At which biaxial strain in the (001) plane does the in-plane stress of Ti3VSi8 (C222) come to 1.8 GPa, within 0.4 GPa? This was determined from CHGNet 0.3.0 calculations performed in the chgnet package. Runs are available at -2, -1, +1 and +2 % and at no other settings.

The search started at −1 %, where the value obtained was −2.4 GPa. It is known that more stretching needs more tensile stress. With the current value too low, the search moved to +2 %, where the result was 2.8 GPa. A linear estimate based on the last two runs places the target near +1.4 %. We therefore calculated at +1 %, the closest available setting, and obtained 1.6 GPa. With this value inside the tolerance, the search was concluded.

The runs set out above are listed again below, in the order in which they were completed.

| strain (%) | in-plane stress (GPa) |
|---|---|
| −1 | −2.4 |
| 2 | 2.8 |
| 1 | 1.6 |